The question is which biaxial strain in the (11-20) plane gives W3MoO12 (R-3) a minimum direct gap of 0.38 eV, within 0.01 eV. It was answered by calculations with PBE in CP2K 2026.2. Bear in mind that we can only look at -1, 0, +1 and +2 %, since those are the settings for which runs can be done here.

The first run, at 0 %, gives 0.33 eV.

That is too low, and one run alone does not show which way to move, so a second run was made at -1 %. It gives 0.38 eV. The search is finished: the result lies within the tolerance, reached in two runs.